This entry searches 10 crystals that contain oxygen for an elastic constant C11 of 71 GPa within 7 GPa. Each candidate is calculated in turn with MACE-MPA-0 in MACE.

Earlier calculations provide the volume per atom for all candidates, as shown here.

| candidate | structure | volume per atom (Å³) |
|---|---|---|
| LuY2ScO6 | P3m1 | 12.956 |
| K2SrC2O6 | R-3m | 15.675 |
| Ba2TlRuO6 | Fm-3m | 15.199 |
| Au4SO | P-43m | 20.872 |
| TiO2 | I4_1/amd | 11.809 |
| ScAlBi2O6 | P-6m2 | 14.001 |
| Al4CdCuO8 | F-43m | 10.332 |
| SrCaO2 | P-3m1 | 15.916 |
| YBiO4 | I4_1/amd | 16.224 |
| SrCaTa2O6 | P4/mmm | 13.194 |

Earlier results for crystals that contain oxygen show that those with a larger volume per atom mostly have a lower elastic constant C11. This trend guides the choice of candidates, and it applies only to crystals that contain oxygen. SrCaO2 comes first and gives 176 GPa. The next candidate, Au4SO, has a larger volume per atom of 20.872 Å³ and gives 70 GPa. With this result the crystal meets the target of 71 GPa, after two runs in all.